The question is at which share of In replaced by Al the density of In2PN (Pmc2_1) reaches 4.0 g/cm³, to within 0.1 g/cm³. Calculations with VASP at the PBE level are used to answer it. Calculations are, however, available only at 0, 25, 62.5, 87.5 and 100 %, so the answer must be drawn from these settings alone.

The first run, at 100 %, gives 2.7 g/cm³. 87.5 % is taken next, because the first run, made at the outermost setting, returned a value that was too low and so left only one direction open. The value at 87.5 % is 3.2 g/cm³. A straight line through the last two runs reaches the target at about 68 %. The nearest available setting is 62.5 %, which gives 4.0 g/cm³. With the target met to within the tolerance, nothing further is required.